The aim was to identify, among 9 crystals that contain rhenium, a crystal whose formation energy equals -1.906 eV/atom to within 0.030 eV/atom. Calculations at the revPBE level were run with SIESTA for one candidate at a time. The table below gives the mean nearest-neighbour distance of each candidate, as obtained in earlier calculations.

\begin{tabular}{lr}
\hline
candidate & mean nearest-neighbour distance (Å) \\
\hline
NbRe2WP4 (Pmm2) & 2.473 \\
Y2Re4SiGeC2 (Amm2) & 2.225 \\
ReW (CsCl type) & 2.737 \\
NbReP2 (Pmm2) & 2.486 \\
ReWO6 (P4/mmm) & 1.893 \\
YRe2GeC (Cmcm) & 2.233 \\
NbRe2 (CdI2 type) & 2.734 \\
ReWP2 (Pmm2) & 2.461 \\
YRe2SiC (Cmcm) & 2.217 \\
\hline
\end{tabular}

Earlier results for crystals that contain rhenium show that those with a larger mean nearest-neighbour distance mostly have a higher formation energy. This is used to guide the choice of candidates. NbRe2WP4 was calculated first, yielding a formation energy of -0.396 eV/atom. The value exceeds the target. Accordingly, ReWO6, whose mean nearest-neighbour distance is smaller at 1.893 Å, was calculated next and yielded -1.885 eV/atom. This crystal is therefore the one that was sought, and the search is ended.